Among 8 films that contain selenium, one with a net spin moment per atom of 0.790 μB is wanted. Results within 0.070 μB count as a match. The net spin moment per atom comes from PBEsol calculations in VASP 6.6.1, done for one candidate after another. Earlier calculations give the mean nearest-neighbour distance for every candidate. We collect them in the following table.

| candidate | crystal structure | film | mean nearest-neighbour distance (Å) |
|---|---|---|---|
| Cr5Se4O6(001) | – | 7 Å, Se at the surface | 1.909 |
| V3Mo3Se2O10(010) | – | 10 Å, Se at the surface | 1.978 |
| CrAgTeSe(11-20) | R3m | 4.3 Å | 2.432 |
| Cu3SeO2(101) | – | 8 Å, Se at the surface | 1.967 |
| Cr3Te2Se(11-20) | P-6m2 | 5.7 Å | 2.621 |
| Ti7Se2S5(11-20) | – | 11 Å, Se at the surface | 2.441 |
| NaGdSeS(11-20) | R3m | 6.1 Å | 2.725 |
| FeCo2Se4(001) | C2/m | 5.3 Å | 2.234 |

Earlier results for films that contain selenium show a trend. Those with a larger mean nearest-neighbour distance mostly have a larger net spin moment per atom. We use this to guide the choice.

I started with Cr3Te2Se(11-20). The calculation gives 1.998 μB. This is too high. The next choice is V3Mo3Se2O10(010), which has a smaller mean nearest-neighbour distance of 1.978 Å. Its result is 0.102 μB. A straight line through the last two results puts the target at a mean nearest-neighbour distance of about 2.211 Å. Of the remaining candidates, FeCo2Se4(001) comes nearest, with 2.234 Å. It gives 0.544 μB. I drew a straight line through the last two results. It meets the target at a mean nearest-neighbour distance of roughly 2.376 Å. CrAgTeSe(11-20) is nearest to this, with 2.432 Å, and gives 0.750 μB. The target of 0.790 μB is met within the tolerance. The search over crystals took four runs.